# Which biaxial strain in the (100) plane yields the wanted in-plane stress in GaInO3 (Cm)

The goal is the biaxial strain in the (100) plane at which GaInO3 (Cm) has an in-plane stress of -5.5 GPa, to within 0.5 GPa. Each run uses PET-OMAD-S in UPET. The choice of setting is limited to -3, -1.5, +1.5 and +3 %.

The first setting tried is +3 %. It yields 5.0 GPa. The result is too high, and more stretching needs more tensile stress. So +1.5 % is the next setting. It yields 3.0 GPa. The value moved toward the target but did not reach it. A run further on, at -1.5 %, gives -2.7 GPa. Assuming a straight line through the last two runs, the target falls at about -3.0 %. The nearest setting, -3 %, gives -5.7 GPa. That is within the tolerance, so no further run is needed. Total: four runs.